# Films with (001) faces: selection by net spin moment per atom

Among 9 films with (001) faces, one is sought whose net spin moment per atom lies within 0.030 μB of 0.264 μB. The net spin moment per atom is obtained candidate by candidate from PBEsol calculations in the unnamed plane-wave code.

The density of states near the Fermi level of each candidate is known from earlier calculations and is listed below.

| candidate | crystal structure | film | DOS within 0.2 eV of the Fermi level (states/eV per atom) |
|---|---|---|---|
| Ti3O5(001) | Cmcm | 14.9 Å | 0.498 |
| ZnAlCo4Cu2(001) | – | 8 Å, Zn at the surface | 0.961 |
| Sr2CrO4(001) | I4/mmm | 12.5 Å | 0.395 |
| Al2Co3Ag(001) | – | 12 Å, Ag at the surface | 0.939 |
| Al3Fe2(001) | I4/mmm | 14.2 Å | 0.820 |
| ZrTiCo(001) | – | 10 Å, Zr at the surface | 1.114 |
| AlIn2Fe4(001) | – | 10 Å, In at the surface | 0.737 |
| CoRu(001) | Cmcm | 9.8 Å | 1.331 |
| Fe2MoB4(001) | Immm | 12.5 Å | 0.507 |

Within films with (001) faces, earlier work shows that a larger net spin moment per atom is mostly found together with a higher density of states near the Fermi level, and candidates are chosen accordingly.

The first calculation, for Al2Co3Ag(001), yields 0.350 μB. The value lies above the target, so AlIn2Fe4(001), whose density of states near the Fermi level of 0.737 states/eV per atom is lower, is calculated next, giving 1.194 μB. Against expectation, the result for AlIn2Fe4(001) is further off, and the density of states near the Fermi level alone cannot be relied upon. With the result above the target, Sr2CrO4(001) follows, having a density of states near the Fermi level of 0.395 states/eV per atom, which is lower. Its result is 0.281 μB. The result falls within the tolerance of the target, so this is the crystal being sought.